For HfTiB2 (P2_1/m), the biaxial strain in the (001) plane is sought at which the mean nearest-neighbour distance equals 2.149 Å to within 0.001 Å. The runs were made in Quantum ESPRESSO with PBE. For this question, results can be obtained at -1, -0.5, 0, +0.5 and +1 % only.

A first run was made at +0.5 %, giving 2.145 Å. With the value so far being too low, the search is moved towards +1 %, because stretching a crystal usually moves its atoms apart. This run gives 2.150 Å. The value is accepted, since it falls within the tolerance of the target. The search ends after two runs. From interpolation between the runs, exactly 2.149 Å is estimated to occur at about +0.900 %.